This page records a search for the strain along [0001] under uniaxial stress that brings the density of ZrTaC2 (R-3m) to 10.44 g/cm³ (tolerance 0.01 g/cm³), using PBEsol as implemented in Quantum ESPRESSO. Runs can be carried out at -1.2, 0, +1.2 and +2.4 % and at no other settings.

The value obtained at 0 %, the starting point, is 10.48 g/cm³.

The result up to this point is too high. Given that stretching a crystal usually lowers its density, the setting +2.4 % is taken next, and it gives 10.35 g/cm³.

According to a straight line through the last two values, the target should be met at roughly +0.7 %. The run at +1.2 %, the nearest setting available, gives 10.41 g/cm³.

Neither 0 % nor +1.2 %, the two neighbouring settings whose results enclose 10.44 g/cm³, comes within the tolerance. The nearer result belongs to +1.2 % and amounts to 10.41 g/cm³. A linear estimate between the two points gives about +0.7 % for the target.

All of the runs discussed so far are collected in the table below, in chronological order.

```json
[
  {"strain (%)": 0, "density (g/cm³)": 10.48},
  {"strain (%)": 2.4, "density (g/cm³)": 10.35},
  {"strain (%)": 1.2, "density (g/cm³)": 10.41}
]
```